At which biaxial strain in the (0001) plane does the in-plane stress of Ni4Si3Ge (R3) reach -1.9 GPa, within 0.4 GPa? This section answers the question with PET-OMat-S calculations in UPET. Calculations are available only at -2.4, -1.2, +1.2 and +2.4 %.

At +1.2 %, the starting point, the value is 2.1 GPa. It is known that more stretching needs more tensile stress. Given a result that is too high, the search continued with -2.4 %, which gave -4.5 GPa. A straight line through the previous two results crosses the target at about -1.0 %. Taking the nearest available setting, -1.2 %, yields -2.2 GPa. This lies within the tolerance, and the search ends after three runs.